## Looking among crystals that contain cadmium for one with the wanted elastic constant C44

The question here is which of 14 crystals that contain cadmium has an elastic constant C44 of 109 GPa, within 2 GPa. The elastic constant C44 is calculated with SevenNet-l3i5 in SevenNet 0.13.0, one candidate at a time.

The table below lists the mean nearest-neighbour distance for each candidate, taken from earlier calculations.

| candidate | structure | mean nearest-neighbour distance (Å) |
|---|---|---|
| YCd4PO4 | P4/mmm | 2.348 |
| CdSe | zinc blende | 2.689 |
| Mn2Cd2Te3Se | P3m1 | 2.880 |
| MgZnCd2Te4 | P3m1 | 2.789 |
| Mg2ZnCdS4 | P4/mmm | 2.646 |
| MgIn4CdO8 | F-43m | 2.159 |
| RbKCd2F6 | Fm-3m | 2.429 |
| CdNi2Ru | Heusler | 2.618 |
| Mn2ZnCdO4 | P4/mmm | 2.268 |
| Cd5HgSe3S3 | P3m1 | 2.606 |
| Be2Cd3Te5 | R3m | 2.656 |
| CdS | zinc blende | 2.572 |
| MgGa3InCdO8 | R3m | 2.046 |
| Ga2CdGeN4 | I-4 | 1.966 |

The choice was guided by earlier results for crystals that contain cadmium, where those with a larger mean nearest-neighbour distance mostly had a lower elastic constant C44.

I started with Be2Cd3Te5, which gave 13 GPa.

The value is too low, so the next choice was Ga2CdGeN4, whose mean nearest-neighbour distance is smaller at 1.966 Å. It came out at 108 GPa.

That matches the target of 109 GPa within the tolerance, so this is the crystal I was looking for. It took two runs to find it.